Log: transverse strain of Mg2Si (antifluorite) as a function of strain along [001] under uniaxial stress

I am searching for the strain along [001] under uniaxial stress that brings the transverse strain of Mg2Si (antifluorite) to 0.532 %, within 0.050 %. Each run is a PBEsol calculation in Quantum ESPRESSO 7.5. The settings open to me are -3, -1.5, +1.5 and +3 %, and nothing else.

At -1.5 % the result is 0.277 %.

So far the result is too low. I know that a crystal that is stretched in one direction usually shrinks across it, so the next setting to try was -3 %. It gave 0.563 %.

That matches 0.532 % within tolerance. Done.